This search covers 8 crystals of three elements. The goal is a band gap of 10.05 eV, within 0.20 eV. Candidates are calculated one at a time with GLLB-SC in GPAW. Before these calculations, all structures were relaxed with HSE06.

The following table gives the known mean atomic mass of every candidate.

| candidate | mean atomic mass (u) |
|---|---|
| AlCuS2 (I-42d) | 39 |
| CdTiO3 (I4/mcm) | 42 |
| AgInTe2 (I-42d) | 119 |
| Mg2SeS (P-4m2) | 40 |
| MgSiO3 (R-3) | 20 |
| Mg3BeTe4 (P-43m) | 74 |
| MgCdS2 (P3m1) | 50 |
| CdGeP2 (I-42d) | 62 |

We know something about crystals of three elements from earlier results. When their mean atomic mass rises, their band gap mostly falls. So a candidate with a higher mean atomic mass likely has a smaller band gap.

We begin with MgCdS2, which gives 3.63 eV. We are below the target. Next is MgSiO3, with a lower mean atomic mass of 20 u. Its result is 10.02 eV. The value agrees with 10.05 eV within the tolerance. So this crystal is the one we wanted.